Finding the biaxial strain in the (001) plane that gives WAs2 (C2/m) a chosen in-plane stress

Target: an in-plane stress of 1.25 GPa ± 0.10 GPa for WAs2 (C2/m). Setting varied: biaxial strain in the (001) plane. Method: CHGNet 0.3.0, run in the chgnet package. Runs are possible only at the following settings: -1, -0.5, +0.5 and +1 %.

A first run at -1 % yields -1.11 GPa.
-0.5 % is chosen next, because the value is too low and more stretching needs more tensile stress. It gives -0.57 GPa.
A linear estimate from the last two runs gives about +1.19 %. The next run uses the nearest setting, +1 %, and gives 1.28 GPa.
That is within the tolerance. The search stops here, after three runs.

In order, the runs were as follows.

```
strain (%)  in-plane stress (GPa)
-1                          -1.11
-0.5                        -0.57
1                            1.28
```